A prescribed volume per atom for Ca (fcc) and the share of Ca replaced by Ag required to reach it

Calculations with PET-OMAD-S, performed with UPET 0.3.1, are used to establish at which share of Ca replaced by Ag the volume per atom of Ca (fcc) comes to 31.39 Å³ within 1.00 Å³. The settings open to calculation are restricted to 0, 25, 50, 75 and 100 %.

The starting point is 0 %, for which 40.50 Å³ is found. The first run was made at the outermost setting available, and the value it gave lies above the target. Only settings on one side therefore remain, and the next run is made at 50 %, which gives 24.15 Å³. A straight line drawn through the last two points meets the target at about 28 %. The next run is carried out at the nearest available setting, 25 %, with the result 30.80 Å³. The tolerance is thereby met, and no further runs are needed.